Which share of As replaced by S brings SrCu2As2 (P-3m1) to the wanted lattice parameter a?

The task is to find the share of As replaced by S that brings the lattice parameter a of SrCu2As2 (P-3m1) to 4.149 Å, within 0.002 Å. Calculations with MACE-MPA-0 in MACE answer it. We restrict the search to 0, 8.33, 16.67 and 25 %, since the setup allows runs at these settings only.

Our first run uses 16.67 % and returns 4.144 Å. We are below the target, but one result cannot show the direction. A second run at 0 % gives 4.150 Å. This is within the tolerance, so the search ends. We interpolate between the runs and find that 4.149 Å exactly corresponds to about 2.78 %.